Searching crystals that contain chromium for a given net spin moment per atom

This part of the data set asks which of 8 crystals that contain chromium has a net spin moment per atom of 1.3 μB, within 0.1 μB. The net spin moment per atom is calculated for one candidate at a time with PBEsol in GPAW.

For each candidate, the mean nearest-neighbour distance is already known from previous calculations. These values are listed below.

```
candidate,mean nearest-neighbour distance (Å)
Zn2CrFe (P4/mmm),2.541
CrPtO2 (C2/m),1.969
LaCrO3 (cubic perovskite),2.085
KNa2CrF6 (Fm-3m),2.180
CrRh2O4 (spinel),1.959
NbCrSi4N6 (P-3m1),1.959
CrP (zinc blende),2.262
Cr2SbTe (P-6m2),2.710
```

Earlier results for crystals that contain chromium show that those with a larger mean nearest-neighbour distance mostly have a larger net spin moment per atom. This guides the choice of candidates.

CrPtO2 is calculated first, with a result of 0.0 μB.

The last result is too low, so a crystal with a larger mean nearest-neighbour distance is next: Zn2CrFe, whose mean nearest-neighbour distance is 2.541 Å. It gives 1.3 μB.

It matches the target of 1.3 μB, so the search ends here.